**Finding a target net spin moment per atom among films that contain cobalt**

Among 12 films that contain cobalt, we look for a net spin moment per atom of 0.56 μB, to within 0.08 μB, running r2SCAN in VASP 6.6.1 for one candidate after another. Geometries come from an earlier relaxation with PBE. From earlier calculations, each candidate has a known density of states near the Fermi level:

| candidate | crystal structure | film | DOS within 0.2 eV of the Fermi level (states/eV per atom) |
|---|---|---|---|
| Co2Ir4P3(111) | – | 10 Å, Co at the surface | 0.583 |
| MnCo3(110) | Pmmm | 8.1 Å | 0.787 |
| MnFeCoPt(110) | P4mm | 8.2 Å | 0.468 |
| FeCoNi2(110) | Pmm2 | 8.1 Å | 0.882 |
| V3GaCo3Si2(110) | – | 12 Å, Ga at the surface | 0.365 |
| CaCo2As2(101) | I4/mmm | 3.7 Å | 0.632 |
| CoAuSe4(010) | P2_1/c | 12.0 Å | 0.449 |
| CoNiCu(010) | Imm2 | 9.0 Å | 0.823 |
| Co2PtRuSi4(100) | – | 9 Å, Pt at the surface | 0.350 |
| Co5Ru(001) | P2/m | 6.2 Å | 1.034 |
| MnFe2Co(110) | P4mm | 8.0 Å | 0.834 |
| AlCoAg(11-20) | P3m1 | 5.6 Å | 0.415 |

The choice is guided by earlier results for films that contain cobalt: where the density of states near the Fermi level is higher, the net spin moment per atom is mostly larger too. First up: Co5Ru(001), with a net spin moment per atom of 1.72 μB. Since the result exceeds the target, MnCo3(110) follows, with a lower density of states near the Fermi level of 0.787 states/eV per atom, and yields 2.26 μB. This time the rule fails: MnCo3(110) moves away from the target, so more than density of states near the Fermi level is at play. The search proceeds. With the value too high, V3GaCo3Si2(110) is tried next for its lower density of states near the Fermi level of 0.365 states/eV per atom. Result: 0.31 μB. Drawing a straight line through the last two points suggests a density of states near the Fermi level of roughly 0.419 states/eV per atom, so AlCoAg(11-20) (0.415 states/eV per atom) is next. It gives 0.52 μB. This is the crystal that was looked for. It meets 0.56 μB, and the search needed four runs.